Picking a crystal by its density from crystals that contain tantalum

Among 16 crystals that contain tantalum, which reaches a density of 11.1 g/cm³ to within 0.3 g/cm³? SIESTA calculations with LDA, one candidate at a time, will tell. The mean atomic mass of each candidate is already known:

```
candidate           mean atomic mass (u)
TaNbCN (C2)                           75
TiTaMo4 (P2/m)                       102
HfTa2W2C5 (C2/m)                      97
Ta3Nb3PN5 (C2)                        77
Ta3Ge2Sn3C4 (P3m1)                    91
TaNbP2 (Pmm2)                         84
TiTaVSi6 (P2)                         50
Ta3Nb3P4N2 (P1)                       81
TaNbP2 (C2/m)                         84
HfTa2WSi4 (Pm)                       105
TaFe (CsCl type)                     118
TaW (R-3m)                           182
ZrTa2C3 (Immm)                        82
TaNbW2Si8 (P-1)                       72
ZrTaC2 (P2/m)                         74
Ta2SbAsO8 (P1)                        57
```

Earlier results for crystals that contain tantalum show that those with a higher mean atomic mass mostly have a higher density. This guides the choice of candidates.

The calculation for ZrTaC2, the first candidate, yields 10.7 g/cm³.

Since that is too low, Ta3Nb3PN5, with a higher mean atomic mass of 77 u, is next. Result: 11.3 g/cm³.

It meets the target 11.1 g/cm³, and the search ends with this crystal.